The band gap of PbO (Pbcm) is to be brought to 2.36 eV, within 0.03 eV, by adjusting the number of layers. Each run is a PBE+D3(BJ) calculation in the unnamed plane-wave code. Runs can be performed only at 1, 2, 3 and 4 layers.

Starting at 1 layer, one obtains 2.68 eV.

At the extreme setting used first, the value was too high. This leaves only the settings on one side to be tried. The run at 2 layers gives 2.38 eV. That result lies within the tolerance, and the search is complete.